We search 11 crystals of two elements for one with a Sommerfeld coefficient of 2.413 mJ/(K²·mol of atoms) to within 0.300 mJ/(K²·mol of atoms). Candidates are calculated one after another using PBEsol+DMFT in w2dynamics 1.1.5 on the bands of Quantum ESPRESSO 7.5. The calculations start from structures that had been relaxed with r2SCAN. The DMFT results are for the paramagnetic state at 600 K.

Values of the quasiparticle mass enhancement are already available for all candidates from earlier calculations and are summarized in the following table.

\begin{tabular}{lrr}
\hline
candidate & structure & mass enhancement \\
\hline
CoCu3 & Cu3Au type & 5.256 \\
PtRh2 & Immm & 1.193 \\
MoSi2 & Cmcm & 1.056 \\
Cr3Rh5 & Amm2 & 2.346 \\
AlNi & CsCl type & 1.153 \\
TaV & CsCl type & 1.322 \\
CoCu & CsCl type & 3.441 \\
VGa & Cmcm & 1.368 \\
RuGe & CsCl type & 1.089 \\
V2In & I4/mmm & 1.382 \\
NbRh3 & Cu3Au type & 1.149 \\
\hline
\end{tabular}

Among crystals of two elements, a larger quasiparticle mass enhancement has mostly gone together with a larger Sommerfeld coefficient in earlier results, and the choice of candidates is guided by this. The first candidate is NbRh3, with a Sommerfeld coefficient of 1.442 mJ/(K²·mol of atoms). Since the result is too low, the next candidate should have a larger quasiparticle mass enhancement. We choose VGa, with 1.368, and obtain 1.864 mJ/(K²·mol of atoms). This is too low, so a crystal with a larger quasiparticle mass enhancement comes next: Cr3Rh5, whose quasiparticle mass enhancement is 2.346. It gives 7.324 mJ/(K²·mol of atoms). From the last two results, a linear estimate suggests a quasiparticle mass enhancement of about 1.466. We therefore calculate V2In, whose quasiparticle mass enhancement of 1.382 is the closest left, and obtain 2.277 mJ/(K²·mol of atoms). The search thus ends with this crystal, which meets the target within the tolerance.